Out of 14 crystals that contain tin, I looked for one with a transverse speed of sound of 2.819 km/s, within 0.070 km/s. Each candidate was calculated in turn using PBEsol in the unnamed code. Below is a table of the candidates with their mean atomic mass, which is already known.

| candidate | structure | mean atomic mass (u) |
|---|---|---|
| Ge11Sn3 | R3m | 82.5 |
| MgZn3SiSnO8 | R3m | 35.4 |
| Cd2Sn2AsP3 | C2 | 78.8 |
| WSn3O8 | Immm | 55.7 |
| SiGe6Sn4C | Cm | 79.2 |
| Ag5Sn | C2 | 109.7 |
| Si7Sn5 | P3m1 | 65.8 |
| Si3SnO8 | Immm | 27.6 |
| HgSn5Se6 | C2/m | 105.7 |
| ZnSnAsP | R3m | 72.5 |
| InAu2Sn | P-6m2 | 156.9 |
| IrSn2 | fluorite | 143.2 |
| Sn3Se2S | Immm | 91.0 |
| SiSn | P2_1 | 73.4 |

The choice of candidates was guided by earlier results for crystals that contain tin, in which a higher mean atomic mass is mostly accompanied by a lower transverse speed of sound.

1. First, Cd2Sn2AsP3 was calculated, and the result is 2.369 km/s.
2. As this is too low, a crystal with a lower mean atomic mass was needed, and Si7Sn5, at 65.8 u, gives 2.786 km/s.

This is close enough to 2.819 km/s to meet the tolerance, so this crystal is the one that was wanted.